This section determines the thickness of a film with (001) faces that brings the band gap of ZrO2 (I4_1/amd) to 2.96 eV, to within 0.02 eV, using optB88-vdW as implemented in SIESTA. Calculations are available only at the settings 5.3, 8, 10.7 and 13.3 Å.

The first run, at 5.3 Å, gives 3.40 eV. First run: extreme setting, value too high. Only the settings on one side remain, so 10.7 Å comes next. Result: 3.01 eV.

The last step went in the right direction but not far enough, so the next run is made further on, at 13.3 Å. It gives 2.96 eV. This meets the target of 2.96 eV within the tolerance, and the search concludes after three runs.